Among 13 crystals that contain sulfur, one with a maximum zone-centre phonon frequency without LO shift of 458.6 cm⁻¹ is wanted. Results within 20.0 cm⁻¹ count as a match. The maximum zone-centre phonon frequency without LO shift comes from MACE-MPA-0+D3(BJ) calculations in MACE, done for one candidate after another. Earlier calculations provide the volume per atom of all candidates. These values are listed below.

```json
[
  {"candidate": "Al2CS (P3m1)", "volume per atom (Å³)": 15.2},
  {"candidate": "TiSnSeS3 (P3m1)", "volume per atom (Å³)": 21.6},
  {"candidate": "Mo2TeS3 (Imm2)", "volume per atom (Å³)": 19.5},
  {"candidate": "Sb3AsTe5S (R3m)", "volume per atom (Å³)": 28.7},
  {"candidate": "Mg3Zn2Pb3S8 (C2/m)", "volume per atom (Å³)": 20.5},
  {"candidate": "TiSn3Se3S5 (Pm)", "volume per atom (Å³)": 22.2},
  {"candidate": "HgS (zinc blende)", "volume per atom (Å³)": 26.1},
  {"candidate": "AgSO3 (P2_1/m)", "volume per atom (Å³)": 13.0},
  {"candidate": "WS2 (R3m)", "volume per atom (Å³)": 17.7},
  {"candidate": "Ga4TeSeS2 (P3m1)", "volume per atom (Å³)": 23.8},
  {"candidate": "BeCd2HgS4 (Pmm2)", "volume per atom (Å³)": 21.9},
  {"candidate": "ZrSn3S8 (P2/m)", "volume per atom (Å³)": 22.2},
  {"candidate": "InBi3S6 (R3m)", "volume per atom (Å³)": 24.9}
]
```

The choice of candidate follows earlier results. For crystals that contain sulfur, the maximum zone-centre phonon frequency without LO shift mostly falls as the volume per atom rises.

1. The first candidate is AgSO3. Its maximum zone-centre phonon frequency without LO shift comes out as 1081.7 cm⁻¹.
2. The last result is above the target. So I looked for a larger volume per atom. InBi3S6 has a volume per atom of 24.9 Å³ and gives 324.3 cm⁻¹.
3. The value lies below the target. A crystal with a smaller volume per atom is therefore next. This is TiSn3Se3S5, at 22.2 Å³. The result is 312.4 cm⁻¹.
4. The result for TiSn3Se3S5 is further from the target than before. The rule of thumb predicted the opposite. So the volume per atom does not explain everything. The search continues from here. Since the value is too low, the search moves to a smaller volume per atom. The next candidate is Mo2TeS3, with 19.5 Å³. It gives 465.2 cm⁻¹.

This crystal meets the target. No further candidates need to be checked.